## A target longitudinal speed of sound among crystals that contain tin

The goal is to find, among 16 crystals that contain tin, a crystal whose longitudinal speed of sound is 3.2 km/s to within 0.2 km/s. The longitudinal speed of sound was computed with SevenNet-0 in SevenNet 0.13.0, candidate by candidate.

Here are the candidates with their known mean atomic mass:

| candidate | mean atomic mass (u) |
|---|---|
| Li2CdSnS4 (I-42m) | 46.7 |
| MnSn3Te4 (Pm-3m) | 115.2 |
| FeSnBi2O6 (R3) | 68.9 |
| CdCoSn2O6 (R3) | 50.5 |
| Si7Ge4Sn (Cm) | 50.5 |
| GeSnSeS3 (Ima2) | 61.1 |
| TiGe2SnO8 (Cmmm) | 36.7 |
| MoSn3TeS7 (R3m) | 67.0 |
| MnRuSn4 (I422) | 105.1 |
| Si2GeSn3Se12 (P1) | 79.6 |
| Si3Ge2SnC2 (Pm) | 46.5 |
| Si2GeSnO8 (C2/m) | 31.3 |
| Si5Sn7 (Cm) | 80.9 |
| BaSrHfSnO6 (P2/m) | 61.8 |
| LiGaSn2O6 (R3) | 41.0 |
| Zr2SnC (P6_3/mmc) | 78.3 |

What helps here is that, in earlier results for crystals that contain tin, a higher mean atomic mass has mostly come with a lower longitudinal speed of sound. So the mean atomic mass can guide which one to check.

Si2GeSnO8 comes first, at 8.7 km/s. Since the result is above the target, I picked a crystal with a higher mean atomic mass, MnRuSn4 with 105.1 u, and got 3.2 km/s. It's within the tolerance, so this is the one. Total: two runs.